Hf2Ti3N5 (C2/m): strain along [001] under uniaxial stress required for a given density

For Hf2Ti3N5 (C2/m), the strain along [001] under uniaxial stress giving a density of 8.95 g/cm³, to within 0.01 g/cm³, was sought through a series of calculations with PBE in VASP 6.6.1. The available settings were limited to 0, +0.75, +1.5 and +2.25 %, and no runs were made at other values.

At +2.25 %, the starting point, the result was 8.89 g/cm³.

It was known that stretching a crystal usually lowers its density. As the value was too low, +0.75 % was chosen next, and it gave 8.95 g/cm³. This lay within the tolerance, and no further settings were tried.